**H5C9SClO (P-1): the pressure that gives a wanted lattice parameter a**

Question: which pressure gives H5C9SClO (P-1) a lattice parameter a of 3.3957 Å, to within 0.0300 Å? Runs with VASP 6.6.1 at the HSE06+D3 level settle it. The possible settings are 0, 2, 4 and 8 GPa, and no others.

First result: 3.9562 Å, at 0 GPa. The value so far is too high. Since pressure usually shortens the lattice parameters, the next setting is 4 GPa, which gives 3.5698 Å. Right direction, too short a step. Going on to 8 GPa gives 3.4032 Å. This lies close enough to the target of 3.3957 Å, and the search is complete after three runs.